### Search for the share of Zn replaced by Cd that yields a target maximum zone-centre vibration frequency in ZnTe (zinc blende)

A target maximum zone-centre vibration frequency of 169.54 cm⁻¹ for ZnTe (zinc blende), within 1.00 cm⁻¹, is approached by varying the share of Zn replaced by Cd, with each run computed using PBEsol in VASP. Only the settings 0, 25, 50, 75 and 100 % were accessible to the calculations.

The search is started at 0 %, where 184.00 cm⁻¹ is obtained. The value from the first run at an extreme setting was found to be too high, which left settings on one side only. 25 % was taken next and gave 175.07 cm⁻¹. A linear estimate from the last two runs places the target near 40 %, so the closest available setting, 50 %, is used next and yields 169.48 cm⁻¹. The target of 169.54 cm⁻¹ is thus met within the tolerance, and no further runs were required.